## Finding the thickness of a hydrogen-capped film with (110) faces at which GeSn (zinc blende) reaches a set ionisation energy

This search varies the thickness of a hydrogen-capped film with (110) faces for GeSn (zinc blende). The target ionisation energy is 4.9 eV, within 0.1 eV. Each run is a calculation with PBEsol in GPAW. Runs are possible only at 4.3, 6.5, 8.6 and 10.8 Å.

First run at 8.6 Å. Result: 4.5 eV. Below the target. One point gives no direction. Second run at 6.5 Å: 4.6 eV.

The value moved toward the target but did not reach it. So the run at 4.3 Å goes further. It gives 4.9 eV. This matches 4.9 eV within the tolerance. The search stops after three runs.